You vary the biaxial strain in the (0001) plane for WN (wurtzite) until its volume per atom comes to 12.20 Å³ within 0.02 Å³. The calculations run in VASP with r2SCAN. You can run the calculation only at 0, +1, +2 and +3 %.

The first run, at +1 %, gives 11.91 Å³.
So far the result is too low. We know that stretching a crystal usually gives it more volume. This tells us which side to search, and the next run uses +2 %, which gives 12.06 Å³.
A linear estimate from the last two runs points to about +2.9 %. You take the closest setting, +3 %, and get 12.20 Å³.
That meets the target within the tolerance. The search ends here, after three runs.